**Finding a crystal with a chosen effective electron mass among crystals of space group C2**

Which of 11 crystals of space group C2 has an effective electron mass of 0.466 mₑ, within 0.030 mₑ? To find out, I calculated the effective electron mass for one candidate at a time. I used PBEsol in GPAW. For each candidate, the band gap is already known from earlier work. The table shows these values.

| candidate | band gap (eV) |
|---|---|
| MnZnAl4Te8 | 0.43 |
| GePb2O6 | 0.35 |
| Al3GaIn2Sb2As4 | 0.32 |
| GeSn3F8 | 3.17 |
| Si3CO8 | 5.75 |
| AlIn3Hg2Te8 | 0.65 |
| Te8O | 0.30 |
| Lu2NbVO8 | 2.59 |
| Si2CO6 | 6.19 |
| AlCuAs2P2 | 0.84 |
| AuAsP2S7 | 0.87 |

Earlier results for crystals of space group C2 show a trend. Those with a larger band gap mostly have a larger effective electron mass. We use this to guide the choice.

The first candidate is GePb2O6. Its effective electron mass comes out as 0.184 mₑ. This result is too low. So the next candidate should have a larger band gap. I chose AuAsP2S7, with a band gap of 0.87 eV. It gives 0.475 mₑ. The search ends with AuAsP2S7. Its value of 0.475 mₑ meets the target.